Using r2SCAN in VASP, I looked for the biaxial strain in the (001) plane at which the band gap of CdPb3S4 (Pmmm) equals 0.240 eV to within 0.009 eV. Only the following settings could be computed: -1, 0, +1 and +2 %.

At 0 %, the result is 0.333 eV.

The value is above the target. With only one point I cannot yet tell the direction, so my second run is at +1 %, giving 0.411 eV.

Fitting a straight line to the last two runs points to about −1.2 %. The nearest setting, −1 %, gives 0.236 eV.

This is within the tolerance, so the search is over.

The table below lists every run I have just described, in the order in which I carried them out.

\begin{tabular}{lr}
\hline
strain (\%) & band gap (eV) \\
\hline
0 & 0.333 \\
1 & 0.411 \\
-1 & 0.236 \\
\hline
\end{tabular}